**Reaching a wanted minimum direct gap in ZrSn3S8 (single layer): a scan of the biaxial strain in its plane**

For ZrSn3S8 (single layer), the biaxial strain in its plane is varied until the minimum direct gap reaches 1.659 eV within 0.010 eV, with each run calculated by r2SCAN in GPAW 26.7.0. The choice is limited to -2.4, -1.2, 0, +1.2 and +2.4 %, because runs were possible only at these settings.

At +1.2 %, the first calculation gives 1.481 eV.

The value is too low. Since a single run does not show the direction, a second run follows at +2.4 %, giving 1.409 eV.

The direction was wrong. A run on the other side, at 0 %, gives 1.559 eV.

A straight line through the last two runs reaches the target at about −1.6 %. The nearest available setting is −1.2 %, which gives 1.619 eV.

A linear estimate based on the last two runs points to about −2.0 %. We therefore run at −2.4 %, the closest available setting, and obtain 1.654 eV.

This is within the tolerance, so the search ended after five runs.